We search for the strain along [010] under uniaxial stress that sets the density of Ta2Nb2TeC2S (Pmm2) to 10.06 g/cm³ within 0.01 g/cm³. Each run uses PBE in VASP 6.6.1. Calculations are available only at 0, +1, +2 and +3 %.

The first run, at +1 %, gives 10.09 g/cm³.

The current result is too high. It is known that stretching a crystal usually lowers its density. This points to +3 %, which yields 10.01 g/cm³.

A linear estimate places the target near +1.7 %. The closest available setting is +2 %. The run gives 10.05 g/cm³.

It matches 10.06 g/cm³ within the tolerance. The search ends after three runs.

The runs described above are collected below in the order performed.

| strain (%) | density (g/cm³) |
|---|---|
| 1 | 10.09 |
| 3 | 10.01 |
| 2 | 10.05 |